Target: an effective electron mass of 3.67 mₑ ± 0.20 mₑ for HfTi2GeO8 (Pmm2), by adjusting the biaxial strain in the (001) plane. Calculations: SCAN, VASP 6.6.1. The geometries used here were relaxed with r2SCAN+rVV10 in a separate step. The calculations can be run at -3, -2, -1 and 0 % and at no other settings.

Starting at 0 %, the result is 0.54 mₑ. −1 % is tried next and gives 0.56 mₑ. It was the only direction left, because the first run used an extreme setting and its value was too low. The last step went the right way but not far enough, so the next run is at −3 %. It gives 3.74 mₑ. With this result inside the tolerance, the search is complete.